We sought the strain along [001] under uniaxial stress at which the density of ZrNbPb2O6 (P4/mmm) reaches 8.33 g/cm³, within 0.01 g/cm³. The density was calculated with PET-OMAD-S in UPET. Only 0, +1, +2 and +3 % are available as settings for the runs.

The run at 0 % gives 8.42 g/cm³.

The current result is too high. Because stretching a crystal usually lowers its density, the search moved to +2 %, which gave 8.33 g/cm³.

This meets the target within the tolerance. The search required two runs.